**Strain along [110] under uniaxial stress as a route to a target volume per atom in Pa3Sb4 (I-43d)**

The strain along [110] under uniaxial stress is varied until the volume per atom of Pa3Sb4 (I-43d) comes to 26.351 Å³, within 0.010 Å³. The runs use PBEsol in the unnamed code. Runs can only be done at -1, -0.5, 0, +0.5 and +1 %.

The first setting is 0 %, and it gives 26.246 Å³.

So far the result is too low. It is known that stretching a crystal usually gives it more volume. This points to +1 % as the next setting, which gives 26.351 Å³. This result is close enough to the target, so no further run is needed.